The question is which of 14 crystals of four elements has an effective electron mass of 0.90 mₑ, to within 0.02 mₑ. Candidates are calculated one after the other with PBE in GPAW. The crystal structures were relaxed beforehand with PBEsol. The table below lists the band gap for each candidate. These values come from earlier calculations.

| candidate | band gap (eV) |
|---|---|
| Sc3Ga2InN6 (P2/m) | 1.21 |
| Ba2ZrSnO6 (P4/mmm) | 2.36 |
| HgPb3SeS3 (Pm) | 0.30 |
| ZnCdSiO4 (Imma) | 1.59 |
| MgSc4ZnO8 (F-43m) | 3.66 |
| Ba2ZrTiO6 (Fm-3m) | 2.39 |
| Al3GaSb2As2 (Pmm2) | 0.55 |
| LiAlSn2O6 (R3) | 2.60 |
| HfSi2GeO8 (I-4m2) | 1.61 |
| BaHf2PbO6 (Amm2) | 3.72 |
| Zn2Al3InO8 (R-3m) | 2.84 |
| AlGaCu2Se4 (I-4) | 0.55 |
| Ga6Sb2AsP3 (P1) | 0.61 |
| Y2AlGaN4 (Cm) | 1.35 |

The choice among candidates rests on a trend seen earlier for crystals of four elements. There, a larger effective electron mass mostly accompanies a larger band gap.

First, Al3GaSb2As2 is examined. Its effective electron mass is 0.09 mₑ. This result is too low. A crystal with a larger band gap is taken next. This is BaHf2PbO6, with a band gap of 3.72 eV, and it gives 0.91 mₑ. The target is met by BaHf2PbO6, with 0.91 mₑ. Altogether two runs were needed.